For Ba2Ru2N3F3 (Fmm2), the strain along [100] under uniaxial stress is sought at which the transverse strain equals 0.41 % within a tolerance of 0.07 %. The calculations are done with PET-OMAD-S in UPET. A run may be performed at each of the settings -1.6, -0.8, +0.8 and +1.6 %, but at no other setting.

The initial calculation at +0.8 % yields −0.27 %. The result so far is too low, and since a crystal that is stretched in one direction usually shrinks across it, the setting −1.6 % is the appropriate next step. It gives 0.78 %.

The straight line through the two most recent results meets the target at roughly −0.75 %. At −0.8 %, the nearest setting available, the result is 0.40 %. The result agrees with the target of 0.41 % within the tolerance, so the search is complete after three runs.